We look for the biaxial strain in its plane at which TlBr (single layer) has a band gap of 3.172 eV, within 0.006 eV. The runs use revPBE in FLEUR. Geometries were taken from an earlier relaxation with PBE. The search is limited to 0, +0.8, +1.6 and +3.2 %. Runs at other settings are not possible.

First run: +3.2 %, giving 3.268 eV. The first run used an end setting and gave a value that was too high. Only settings on one side remain. The next is +1.6 %, which gives 3.203 eV.

A linear estimate from the last two runs points to about +0.84 %. We run the nearest setting, +0.8 %, and get 3.169 eV. This lies within the tolerance of the target. The search took three runs.

The runs appear below in the order in which they were done.

| strain (%) | band gap (eV) |
|---|---|
| 3.2 | 3.268 |
| 1.6 | 3.203 |
| 0.8 | 3.169 |